Which share of Sr replaced by Ba brings the volume per atom of Sr2NbAlO6 (P4/mmm) to 12.48 Å³, within 0.04 Å³? Calculations with SevenNet-l3i5 in SevenNet 0.13.0 can answer this. It should be said that the calculations are restricted to 0, 25, 50, 75 and 100 %.

At 100 %, the calculation gives 13.39 Å³. Since the starting point was an extreme setting and the result was too high, the search can only move in one direction. The next candidate is 50 %, and it yields 12.95 Å³.

That moved toward the target without reaching it. Continuing in the same direction to 0 % gave 12.50 Å³. That is close enough to the target of 12.48 Å³, and the search concludes after three runs.